Question: at which biaxial strain in the (001) plane does Sr2HfSnO6 (I4/m) reach a minimum direct gap of 4.22 eV, to within 0.01 eV? The answer comes from PBEsol calculations run in VASP. Keep in mind that results exist only at -1.5, -1, -0.5 and 0 %.

Starting at −1 %, we get 4.30 eV. That is too high, and one run doesn't show which way to go, so a second run follows at 0 %. It gives 4.15 eV. A linear estimate from the last two runs points to about −0.47 %. We use −0.5 %, the closest setting available, and get 4.23 eV. That result is within the tolerance, which ends the search.